Among 9 crystals that contain oxygen, the task is to find one with a maximum zone-centre phonon frequency without LO shift of 1147.89 cm⁻¹, within 20.00 cm⁻¹. The maximum zone-centre phonon frequency without LO shift is calculated with MACE-MPA-0 in MACE, one candidate at a time.

The known mean atomic mass of all candidates is listed below.

```
candidate   structure  mean atomic mass (u)
TiCdB2O6          R-3                    28
TaNb3O8          Cmmm                    49
Mg3ZnSn2O8       R-3m                    36
SmCuBiO4         I4mm                    70
NaCaNbBiO6      F-43m                    46
NaP2HO6           R32                    18
HfNbPb2O6       Fm-3m                    78
AuSn2AsO6        Pmm2                    61
MoSO6          P4/mmm                    28
```

The selection is guided by a trend seen in earlier results for crystals that contain oxygen: a higher mean atomic mass mostly comes with a lower maximum zone-centre phonon frequency without LO shift.

The first candidate is Mg3ZnSn2O8, and its maximum zone-centre phonon frequency without LO shift comes out at 662.33 cm⁻¹.

That is too low. A candidate with a lower mean atomic mass is needed, so NaP2HO6 (18 u) comes next and gives 1201.28 cm⁻¹.

That is too high. A candidate with a higher mean atomic mass is needed, so TiCdB2O6 (28 u) comes next and gives 1153.57 cm⁻¹.

The result lies within the tolerance, which makes this the crystal the search set out to find.